**Finding the pressure that gives YAl2InN4 (Pmmm) the wanted mean nearest-neighbour distance**

I searched for the pressure that gave YAl2InN4 (Pmmm) a mean nearest-neighbour distance of 2.2235 Å within 0.0010 Å, calculating each setting with PET-OMat-S in UPET. Runs were possible at 0, 2.5, 5 and 7.5 GPa and at no other settings.

My first run was at 0 GPa. It gave 2.2413 Å. With the result too high, I used the fact that pressure usually brings the atoms closer together to pick the side of the next step. 5 GPa gave 2.2230 Å. That was within the tolerance of the target, so the search stopped there.